Using PBEsol in Quantum ESPRESSO, we determine the biaxial strain in the (111) plane at which GaP (zinc blende) attains a mean nearest-neighbour distance of 2.312 Å, to within 0.002 Å. We compute this quantity only at -3, -2, -1 and 0 %.

Starting at 0 %, we obtain a value of 2.354 Å. So far the value is too high. The known trend that stretching a crystal usually moves its atoms apart points toward −2 %, and the run there produces 2.325 Å.

Drawing a straight line through the two latest results places the target at about −2.9 %. At the nearest setting, −3 %, we find 2.311 Å. With this value inside the tolerance around the target of 2.312 Å, the search concludes.